# Searching crystals that contain ruthenium for a given maximum zone-centre phonon frequency without LO shift

Among 10 crystals that contain ruthenium, I looked for one with a maximum zone-centre phonon frequency without LO shift of 262.39 cm⁻¹, within 10.00 cm⁻¹, calculating one at a time with MACE-MPA-0 in MACE 0.3.16. The mean atomic mass was already known for every candidate, as listed below.

```
candidate    structure  mean atomic mass (u)
Ba3CaRu2Se9      P-3m1                  91.0
FeRu2Si        Heusler                  71.5
HfRu         CsCl type                 139.8
Al5Ni2IrRu2       P4mm                  64.7
NbRu2CN2            Pm                  55.8
TiRu2Mo         P4/mmm                  86.5
CoIr2RuSi8        P4mm                  64.1
LaYRu4P4          C2/m                  75.6
HfTi2RuO8           Pm                  41.9
Al4CuRu         P4/mmm                  45.4
```

Earlier results for crystals that contain ruthenium show that those with a higher mean atomic mass mostly have a lower maximum zone-centre phonon frequency without LO shift, so I used that to guide the choice. Starting with LaYRu4P4, I got a maximum zone-centre phonon frequency without LO shift of 331.29 cm⁻¹. The value was above the target. Going to a higher mean atomic mass meant TiRu2Mo, at 86.5 u, which gave 266.77 cm⁻¹. That puts it within the tolerance, so I stopped the search with this crystal.